The task is to find the strain along [1-100] under uniaxial stress that brings the uniaxial stress of ZnCoTe2 (R3m) to -0.657 GPa within 0.100 GPa. I use PBEsol in VASP 6.6.1 for each run. For the calculations, I am limited to -3, -1.5, +1.5 and +3 %.

My first calculation is at -3 %, and the result is -1.385 GPa.

+1.5 % is the next setting I try, because the value is too low and more stretching needs more tensile stress. It yields 0.775 GPa.

From the last two points, a straight line gives roughly -1.5 %. The closest setting I can use is -1.5 %, and it gives -0.725 GPa.

With this I have met the target of -0.657 GPa after three runs.